Here we search among 14 crystals that contain tellurium for a crystal with a volume per atom of 32.4 Å³, give or take 0.4 Å³. Each candidate is calculated separately with PET-MAD-S 1.6 in UPET 0.3.1.

The following table lists the candidates together with their mean atomic mass, which is already known.

| candidate | structure | mean atomic mass (u) |
|---|---|---|
| ZnTe | NiAs type | 96.49 |
| MgZnTe2 | P-4m2 | 86.22 |
| CaSn3Te4 | Pm-3m | 113.33 |
| In3AgSb2Te2 | P-4m2 | 118.88 |
| HgCdTe2 | P-6m2 | 142.05 |
| Pb12TeSeS10 | C2/m | 125.57 |
| ZrTe | Pnma | 109.41 |
| Hg4TeSeS2 | P3m1 | 134.13 |
| Hg6Te5Se | Cm | 160.04 |
| Pb3Te2S | P-3m1 | 151.48 |
| CdTe | P3_121 | 120.00 |
| K2Ag2TeSe | P4mm | 83.42 |
| AlCuTe2 | R-3m | 86.43 |
| Sc4GeSnTe8 | C222 | 99.43 |

For crystals that contain tellurium, earlier results suggest that a higher mean atomic mass usually goes together with a larger volume per atom. This gives us a useful hint about which candidate to try next.

1. Our first choice is ZrTe. Its volume per atom turns out to be 24.9 Å³.
2. To bring the value up toward the target, we pick a crystal with a higher mean atomic mass, namely Hg6Te5Se with 160.04 u. It yields 34.6 Å³.
3. Estimate by straight line: mean atomic mass ≈ 148.56 u. Next Pb3Te2S (151.48 u): 32.1 Å³.

Since this result falls within the tolerance, we have found the crystal that matches 32.4 Å³, after three runs.